The goal is a crystal with a density of 9.6 g/cm³, within 0.3 g/cm³. The candidates are 14 crystals of three elements. We compute them one after another with PET-MAD-S 1.6 in UPET.

Each candidate is listed with its known mean atomic mass.

| candidate | mean atomic mass (u) |
|---|---|
| SiGeO4 (C222_1) | 27 |
| VCoSi (Amm2) | 46 |
| LiTaO3 (R-3c) | 47 |
| LiAgH2 (R-3m) | 29 |
| Li3NbS4 (P-43m) | 30 |
| ZnCuAu (Imma) | 109 |
| CsAgCl2 (Cmcm) | 78 |
| PtSnSe4 (Imma) | 105 |
| NiPtGe (Pmmn) | 109 |
| Zn5Cd2Se7 (R3m) | 79 |
| AlAgO2 (R-3m) | 42 |
| CaIF (P4/nmm) | 62 |
| ZrPtGe (P4_2/mmc) | 120 |
| Ga3InAs4 (Cm) | 78 |

Among crystals of three elements, those with a higher mean atomic mass mostly have a higher density, according to earlier results. The search uses this trend.

1. PtSnSe4 is calculated first. The result is 6.8 g/cm³.
2. The result undershoots. A higher mean atomic mass should help, so we take ZrPtGe (120 u). It returns 9.8 g/cm³.

The search is complete after two runs, as this crystal meets the target within the tolerance.